Candidates among crystals that contain osmium with a prescribed entropy at 298 K

Here the aim was an entropy at 298 K of 28.38 J/(K·mol of atoms), within 0.40 J/(K·mol of atoms), among 11 crystals that contain osmium. Each candidate was calculated in turn at the PBEsol level in VASP 6.6.1.

For every candidate, the mean atomic mass is available beforehand, as listed below.

<table>
<tr><th>candidate</th><th>mean atomic mass (u)</th></tr>
<tr><td>Al4RuOs (Cmmm)</td><td>67</td></tr>
<tr><td>Al4Ru3Os (Im-3m)</td><td>75</td></tr>
<tr><td>OsAsS (P2_1/c)</td><td>99</td></tr>
<tr><td>AlOs (CsCl type)</td><td>109</td></tr>
<tr><td>Nb3Os (Pm-3n)</td><td>117</td></tr>
<tr><td>OsSe2 (Pa-3)</td><td>116</td></tr>
<tr><td>Al2CoOs (P4/mmm)</td><td>76</td></tr>
<tr><td>Al2Os (I4/mmm)</td><td>81</td></tr>
<tr><td>OsAs2 (Pnnm)</td><td>113</td></tr>
<tr><td>OsO2 (rutile)</td><td>74</td></tr>
<tr><td>ZrOs2 (P6_3/mmc)</td><td>157</td></tr>
</table>

Guided by earlier results for crystals that contain osmium, candidates were chosen on the basis that a higher mean atomic mass mostly goes with a higher entropy at 298 K among them.

For Al2CoOs, the first candidate, the calculated entropy at 298 K is 25.10 J/(K·mol of atoms).

With the value below the target, we turned to OsAsS, whose mean atomic mass is higher at 99 u, giving 23.68 J/(K·mol of atoms).

For OsAsS, the value departs from the target despite the rule of thumb, showing that the mean atomic mass is not all that matters. We proceeded with the search. Being too low, the value calls for a higher mean atomic mass. For Nb3Os, with 117 u, the result is 32.11 J/(K·mol of atoms).

From the last two results, a straight line meets the target at a mean atomic mass of roughly 109 u. Among those left, AlOs is nearest with 109 u, and its result is 27.72 J/(K·mol of atoms).

Following the linear estimate of about 110 u for the mean atomic mass, the next candidate was OsAs2 (113 u), which yields 28.51 J/(K·mol of atoms).

The search among crystals stopped here, with the sought crystal identified after five runs.